## Selection of a crystal by formation energy from crystals that contain silicon

Which of 15 crystals that contain silicon comes to a formation energy of -0.63 eV/atom, within 0.07 eV/atom, was determined through successive PBEsol calculations in VASP, one candidate per run. For each candidate, the volume per atom had already been calculated. These values are as follows.

| candidate | volume per atom (Å³) |
|---|---|
| Si4Ge5Sn (Imm2) | 22.6 |
| Si5PbN8 (Pm) | 11.4 |
| Si6GeSn3C2 (P3) | 19.1 |
| SiSn3O8 (P3) | 21.4 |
| CrSi2 (P6_422) | 11.6 |
| CaNi2Si (P6_3/mmc) | 16.5 |
| Pt3Si2 (P-3m1) | 15.8 |
| Ni2Si (P-62m) | 10.7 |
| Co2NiSiGe2 (P3m1) | 11.6 |
| ZrWSiC (R3m) | 14.3 |
| ZnSiAs2 (R3m) | 21.7 |
| Zr3Hf3Si2O16 (F222) | 10.4 |
| SiSn5N8 (Pm) | 15.2 |
| CoNi2Pd3Si3 (I-4m2) | 14.0 |
| HfTiWMoSi4 (Pm) | 15.1 |

For crystals that contain silicon, earlier calculations indicate that the formation energy is mostly higher where the volume per atom is larger. The search made use of this.

For ZrWSiC, the first crystal calculated, the formation energy is -0.38 eV/atom. This is too high, so a crystal with a smaller volume per atom is taken next: CoNi2Pd3Si3, with a volume per atom of 14.0 Å³. It gives -0.17 eV/atom. The result for CoNi2Pd3Si3 moved away from the target, contrary to the rule of thumb, which shows that the volume per atom is not the only factor. Since the value exceeds the target, the next candidate is CrSi2, whose volume per atom is smaller at 11.6 Å³. Its result is -0.47 eV/atom. As the value is above the target, Ni2Si is chosen next for its smaller volume per atom of 10.7 Å³, and it gives -0.63 eV/atom. Its result meets the target of -0.63 eV/atom within the tolerance, which identifies it as the crystal sought.